The question here is which biaxial strain in the plane normal to [001] gives SiC (wurtzite) a shortest interatomic distance of 1.913 Å, within 0.001 Å. It is answered by a series of PBE calculations in the unnamed plane-wave code. Calculations are available only at the settings -0.98, 0, +1.89 and +3.46 %.

The initial run is made at 0 % and gives 1.893 Å.

It is established that stretching a crystal usually moves its atoms apart. Since the value so far is too low, the search moved to +1.89 %, where the calculation gave 1.911 Å.

The value moved toward the target without reaching it. Continuing in the same direction, a run at +3.46 % gives 1.913 Å.

Since this value is within the tolerance of the target value, no further runs are needed.

All of the runs described so far are collected in the following table in the order in which they were made.

| strain (%) | shortest distance (Å) |
|---|---|
| 0 | 1.893 |
| 1.89 | 1.911 |
| 3.46 | 1.913 |